Which of 12 crystals that contain palladium has a formation energy of −0.2048 eV/atom, within 0.0300 eV/atom? We calculate the formation energy for one candidate at a time. Each run uses PET-OMat-S in UPET 0.3.1.

Earlier calculations give the volume per atom of every candidate. These values are listed below.

| candidate | volume per atom (Å³) |
|---|---|
| MnPd (CsCl type) | 15.21 |
| LaCoPdSi2 (I-4m2) | 17.36 |
| Pd4Pt2Ge3 (Amm2) | 15.67 |
| FeNiPdRh (Pmmm) | 13.23 |
| CoPd3Te2S2 (P3m1) | 18.34 |
| Fe3Pd (Cu3Au type) | 12.93 |
| Pd3Pt3SiGe2 (P-6) | 15.48 |
| Fe2Ni3PdPt2 (Pmm2) | 13.00 |
| CaPd2As2 (I4/mmm) | 19.47 |
| FeCoPd2 (P4/mmm) | 13.55 |
| NiPdRu6Si4 (Pm) | 13.13 |
| PdSbTe (P2_13) | 24.36 |

Earlier data on crystals that contain palladium help here. In these, the formation energy is mostly lower where the volume per atom is larger. This tells us which candidate to try.

We begin with FeCoPd2, which gives −0.0266 eV/atom.

We are above the target. Next is Pd4Pt2Ge3, with a larger volume per atom of 15.67 Å³. Its result is −0.5045 eV/atom.

Draw a straight line through the last two points. It meets the target at a volume per atom of about 14.34 Å³. We take MnPd, with 15.21 Å³, which gives −0.2113 eV/atom.

The value agrees with −0.2048 eV/atom within the tolerance. So this crystal is the one we wanted.